### Screening crystals of four elements by effective hole mass

Among 12 crystals of four elements, one with an effective hole mass of 0.637 mₑ is sought, within 0.030 mₑ. The candidates are calculated one by one with mBJ in VASP 6.6.1. The crystal structures were relaxed with PBEsol before these calculations. The table below lists the band gap of each candidate. These values come from earlier calculations.

\begin{tabular}{lr}
\hline
candidate & band gap (eV) \\
\hline
ZnCd3Se2S2 (Pm) & 2.15 \\
AlGaInAs3 (P3m1) & 1.05 \\
Ga4SbAs2P (P-42m) & 1.02 \\
HfSnPb2O6 (I4/m) & 3.42 \\
AlGaIn2P4 (R3m) & 1.78 \\
CsAgPb2I6 (P4/mmm) & 2.10 \\
Al2Ga2InN5 (R3m) & 1.90 \\
TiSnPb2O6 (I4mm) & 3.01 \\
Li2ScBiS4 (C2/m) & 2.01 \\
Mg6Cd2Se3S5 (P3m1) & 2.65 \\
Mg4Te2SeS (P3m1) & 2.90 \\
Al2GaSb2P (P3m1) & 0.80 \\
\hline
\end{tabular}

Candidates are chosen with one trend in mind. In earlier results for crystals of four elements, those with a larger band gap mostly show a larger effective hole mass.

For ZnCd3Se2S2, the first candidate, the effective hole mass is 0.519 mₑ. The last result is too low. A larger band gap should help, so Mg6Cd2Se3S5 (2.65 eV) is calculated. It gives 0.613 mₑ. This crystal meets the target. No further candidates were checked.